The question considered is which share of P replaced by As brings the maximum zone-centre vibration frequency of InP (zinc blende) to 325.60 cm⁻¹, with a tolerance of 1.00 cm⁻¹. It is answered by PBEsol+D3 calculations in SIESTA. The search is restricted to the computed settings, namely 0, 25, 50 and 75 %.

A first calculation at 50 % gives 314.96 cm⁻¹. As the result falls short of the target and its dependence is not yet known, a further run is made at 0 %. It gives 325.33 cm⁻¹. This is within the tolerance, and the search ends here.